Sought is the strain along [001] under uniaxial stress that brings the volume per atom of BaLiF3 (cubic perovskite) to 12.746 Å³, to within 0.010 Å³, as calculated with WC in GPAW 26.7.0. Only the following settings are available: 0, +1, +2 and +3 %.

A first calculation at 0 % yields 12.607 Å³.

The value so far is too low. Since stretching a crystal usually gives it more volume, the next setting is +1 %, which gives 12.672 Å³.

From the last two runs, a linear estimate gives about +2.1 %. Of the settings available, +2 % is nearest: 12.739 Å³.

The search therefore ends here, after three runs, with a result close enough to 12.746 Å³.